The biaxial strain in the (001) plane at which the volume per atom of BaSrRu2O6 (Imm2) reaches 12.45 Å³, within 0.02 Å³, is sought. It is determined by calculations with PBEsol in Quantum ESPRESSO. No settings other than 0, +0.8, +1.6 and +2.4 % are available for runs.

The first run, at 0 %, gives 12.33 Å³.

The current value being too low, the next setting is taken on the side indicated by the fact that stretching a crystal usually gives it more volume. At +1.6 %, 12.56 Å³ is found.

On a straight line through the last two results the target lies near +0.83 %. This is approximated by +0.8 %, which gives 12.45 Å³.

With this result inside the tolerance, the search is complete after three runs.